The mean nearest-neighbour distance of TiAlNi2 (Heusler) should come to 2.5437 Å, give or take 0.0006 Å. We vary the biaxial strain in the (001) plane and compute the mean nearest-neighbour distance with MACE-MPA-0 in MACE. The available settings are -1.6, -0.8, 0, +0.8 and +1.6 %. No other settings can be run.

Starting at 0 % yields 2.5463 Å. So far the result is too high. We know that stretching a crystal usually moves its atoms apart. This points to -0.8 %, which gives 2.5434 Å.

That is close enough to 2.5437 Å. The search stops after two runs. For exactly 2.5437 Å, interpolation gives about -0.717 %.